**Screening crystals that contain oxygen by band gap**

Among 14 crystals that contain oxygen, I look for one with a band gap of 5.1 eV, allowing 0.2 eV either way. Each candidate is calculated separately with PBE+D4 in CP2K. Earlier calculations give the mean nearest-neighbour distance of each candidate, listed in the table below.

| candidate | structure | mean nearest-neighbour distance (Å) |
|---|---|---|
| CaAgO2 | Cmme | 2.23 |
| Al2O3 | R3m | 1.87 |
| Zn3CdO4 | Amm2 | 2.00 |
| CaCuTeO | Pmmm | 2.38 |
| Mg3Zn2O5 | C2/m | 2.13 |
| In2SiO5 | Pnma | 1.80 |
| CaSO4 | F-43m | 1.61 |
| Li4Te6CO | P-62m | 2.39 |
| RbAgO | I4/mmm | 2.33 |
| ZnCdO2 | R3m | 2.04 |
| MgZnO2 | P-4m2 | 1.99 |
| LuPO4 | P6_222 | 1.67 |
| In3Au5O4 | C2/m | 2.15 |
| HgO | zinc blende | 2.29 |

Within crystals that contain oxygen, the earlier data show that a larger mean nearest-neighbour distance usually means a smaller band gap. This guides which crystal I look at next.

1. First I calculate MgZnO2, which gives 1.8 eV.
2. To bring the value up, I go to a crystal with a smaller mean nearest-neighbour distance: CaSO4 (1.61 Å). It gives 5.1 eV.

So this is the crystal the search was after, and I stop here.